Matching a set bulk modulus among crystals that contain carbon

Target: a bulk modulus of 72 GPa, within 8 GPa, among 9 crystals that contain carbon. Candidates are run one by one with PBEsol in the unnamed plane-wave code.

The volume per atom of each candidate, known from earlier calculations:

```
candidate          volume per atom (Å³)
WSiC2 (R3m)                       11.51
Ge3Sn2C (Imm2)                    21.90
Nb3CN2 (Amm2)                     11.49
VW2CN2 (Amm2)                      9.62
ZrHf2C2N (P-3m1)                  12.16
MgMnC2O6 (R-3)                     9.68
WMoGeC (P3m1)                     12.75
HfTa3Al2C2 (P3m1)                 14.56
Hf2Ta3C5 (R-3m)                   11.40
```

Earlier results for crystals that contain carbon show that those with a larger volume per atom mostly have a lower bulk modulus. This guides the choice here. Hf2Ta3C5 is run first and yields 306 GPa. Too high. Next comes Ge3Sn2C, with a larger volume per atom of 21.90 Å³, giving 69 GPa. This crystal is the one looked for, found after two runs.